This study searches for the strain along [001] under uniaxial stress that brings the uniaxial stress of Ba3HfTi2O9 (Amm2) to 2.403 GPa, to within 0.500 GPa, using r2SCAN calculations in VASP 6.6.1. Only the settings -2.4, -1.2, +1.2 and +2.4 % were available for the runs.

Starting from +2.4 %, the first result is 4.460 GPa.

At this point the result is too high. It is known that more stretching needs more tensile stress. This points the search toward +1.2 %, where the value is 2.341 GPa. That value is close enough to the target of 2.403 GPa, and no further runs are needed.